Thickness of a film with (11-20) faces and the mean nearest-neighbour distance of AlBPN (P3m1)

The task is to find the thickness of a film with (11-20) faces at which AlBPN (P3m1) has a mean nearest-neighbour distance of 1.708 Å, to within 0.002 Å. Calculations with PET-OMAD-S, run in UPET 0.3.1, are used for this. The setting can take only the values 6.3, 7.9, 9.5 and 11.1 Å, and each run uses one of these.

We begin at 11.1 Å, which yields 1.724 Å.

An extreme setting was used first, and the value it produced is above the target. Because no setting lies further out, the search proceeds inward to 7.9 Å, which gives 1.708 Å.

This is within the tolerance, so the search ends.